Which of 8 point defects in crystals that contain selenium has a change in volume per atom of 1.1 %, within 0.1 %? We calculate the change in volume per atom one candidate at a time with PBE+D3(BJ) in CP2K.

Previously calculated distances to the site's neighbours of the candidates are given below.

| candidate | crystal structure | defect | mean distance to neighbours (Å) |
|---|---|---|---|
| In2CdSe4 | Aem2 | 12.5% Sn | 2.7241 |
| Cd4Te3Se | R3m | P-doped, cell of 32 atoms | 2.5289 |
| GaInTeSe | R3m | 11.1% Si | 2.6440 |
| GaInSe2 | R3m | 14.3% Pb, +2% biaxial strain in the (0001) plane | 2.8773 |
| In2TeSe | R3m | Sb-doped, cell of 28 atoms | 2.8309 |
| Sn3SeS5 | P3m1 | Te-doped, cell of 36 atoms | 2.8736 |
| In2SeS | P-6m2 | 6.25% Cd | 2.6222 |
| HgCdSe2 | P3m1 | 11.1% In | 2.6604 |

The choice is guided by earlier results for point defects in crystals that contain selenium: those with a larger distance to the site's neighbours mostly have a larger change in volume per atom.

We start with P-doped Cd4Te3Se, whose change in volume per atom comes out as −1.1 %.

Since the value lies below the target, we turn to Sb-doped In2TeSe, whose distance to the site's neighbours is larger at 2.8309 Å. It gives 0.7 %.

The result falls short of the target. Next is GaInSe2 with 14.3% Pb, with a larger distance to the site's neighbours of 2.8773 Å, which yields 1.1 %.

With this result, the crystal matching 1.1 % is found.